# Tuning the lattice parameter c of NbO2 (I4_1/amd) by pressure

The question is which pressure brings the lattice parameter c of NbO2 (I4_1/amd) to 8.86 Å, within 0.01 Å. Each run uses PBE in Quantum ESPRESSO. Runs can be made at 0, 3, 6 and 9 GPa and at no other settings.

The search starts at 6 GPa and gets 8.69 Å.

So far the result is too low, and pressure usually shortens the lattice parameters. The search therefore moves to 0 GPa: 8.86 Å. This is within tolerance of the target, 8.86 Å, and the search ends after two runs.